## Determination of the biaxial strain in the (11-20) plane at which Si4SnC5 (P3m1) attains a target volume per atom

For Si4SnC5 (P3m1), the biaxial strain in the (11-20) plane giving a volume per atom of 11.839 Å³, with a tolerance of 0.010 Å³, was searched for. The calculations were carried out at the PBE level using GPAW. Runs are available at 0, +0.5, +1 and +1.5 % only.

The starting point was +0.5 %, for which 11.739 Å³ was found. So far the result is too low. It is known that stretching a crystal usually gives it more volume. Accordingly, +1.5 % is chosen as the next setting, and 11.935 Å³ is obtained. According to a straight line through the last two runs, the target lies at about +1.01 %. The closest setting available, +1 %, gave 11.836 Å³. This lies within the tolerance, and the search is ended.